The task is to find, among 13 crystals of space group Cmmm, a crystal whose Fermi velocity is 3.441 ×10⁵ m/s within 0.200 ×10⁵ m/s. Each candidate is calculated in turn with PBE, using VASP. Previous calculations supply the mean nearest-neighbour distance for all candidates. They are collected in the following table.

```
candidate	mean nearest-neighbour distance (Å)
Fe3Pd	2.487
TiW	2.748
TaNbSi2	2.597
Ti2AlGa	2.806
Co3Ru	2.541
Co2NiPt	2.557
HfW	2.865
NiRu	2.557
ZrW	2.886
MnW	2.584
HfTiSi2	2.645
NbMo3	2.729
ZrTiGe2	2.670
```

Guide for the search: in earlier results for crystals of space group Cmmm, a larger mean nearest-neighbour distance mostly came with a higher Fermi velocity.

1. The calculation for NbMo3, the first candidate, gives 6.753 ×10⁵ m/s.
2. The value exceeds the target. A crystal with a smaller mean nearest-neighbour distance is next, Fe3Pd with 2.487 Å, and it gives 3.428 ×10⁵ m/s.

This crystal is the one sought, and the search ends.